At which biaxial strain in the (001) plane does the strain normal to the plane of Al2Cu (antifluorite) reach -1.535 %, within 0.300 %? EAM calculations in LAMMPS answer this. The answer is limited to the computed settings, which are -3, -1.5, +1.5 and +3 %.

The first run, at -1.5 %, gives 1.381 %. The current result is too high, and a crystal that is stretched in a plane usually gets thinner across it. The search therefore moves to +3 %. This gives -2.776 %.

By linear estimate from the last two runs, the target lies near +1.7 %. The run at +1.5 %, the closest setting available, gives -1.378 %. This value is close enough to -1.535 %, so no further runs are needed. Total: three runs.

The runs described above appear in the following table in order of execution.

```
strain (%)  normal strain (%)
-1.5                    1.381
3                      -2.776
1.5                    -1.378
```